For Li2CdSiTe4 (I-4), the shear strain between [100] and [001] is varied until the minimum direct gap comes within 0.004 eV of 1.681 eV, with each setting calculated in VASP at the PBEsol level. These calculations were performed on structures that had already been relaxed at the PBE level. No setting other than 0, +2.25, +4.5 and +6.75 % can be used in a run.

The first run is made at 0 % and gives 1.687 eV. Because the first run was placed at the end of the available range and its value was too high, the search is restricted to the settings on one side. The next run uses +2.25 %, and 1.678 eV is obtained.

The search therefore ends, the target of 1.681 eV having been reached within the tolerance after two runs. The setting at which exactly 1.681 eV would be reached is estimated at about +1.50 % by interpolating between the runs.